The aim is the pressure at which GePb3S4 (P4/mmm) has a volume per atom of 23.720 Å³, within 0.050 Å³. Runs with LDA in SIESTA 5.4.2 are used to find it. The available settings are limited to 0, 1, 2 and 3 GPa.

The search starts at 3 GPa, which gives 23.077 Å³.

So far the value was too low. The next setting, 1 GPa, lies on the side indicated by the fact that pressure lowers the volume per atom. Its result was 23.712 Å³.

This is within the tolerance. The search ends after two runs.